Searching crystals of space group P2/m that contain molybdenum for a target density of states near the Fermi level

Target: a density of states near the Fermi level of 0.61 states/eV per atom ± 0.02 states/eV per atom, sought among 13 crystals of space group P2/m that contain molybdenum. Each candidate is a separate r2SCAN calculation in VASP 6.6.1. The table below lists the volume per atom of each candidate, taken from earlier calculations.

```
candidate  volume per atom (Å³)
NbMo                       16.7
VMo3N4                      9.7
Ti2NbMoC4                  10.5
WMo3                       15.8
NbMo3N4                    10.2
HfTiMo2                    17.0
Nb2WMo                     16.7
NbW2Mo                     16.3
TaMo3N4                    10.2
TiTaMo4                    16.1
WMoN                       12.1
TiNbMo4                    16.0
Zr2TiMoN4                  10.9
```

Earlier results for crystals of space group P2/m that contain molybdenum show that those with a larger volume per atom mostly have a higher density of states near the Fermi level, and this guided the choice of candidates. Starting with TaMo3N4, the calculated density of states near the Fermi level is 0.47 states/eV per atom. The value is below the target, so WMoN is chosen for its larger volume per atom of 12.1 Å³. Its result is 0.53 states/eV per atom. With the result too low, the next choice is WMo3, which has a larger volume per atom (15.8 Å³). The calculation gives 0.51 states/eV per atom. WMo3 did not follow the expected tendency and moved away from the target, so volume per atom is only a partial guide. Further candidates follow. As the result falls short of the target, the next candidate has a larger volume per atom. NbMo (16.7 Å³) yields 0.61 states/eV per atom. The search ends with this crystal, whose result is within the tolerance.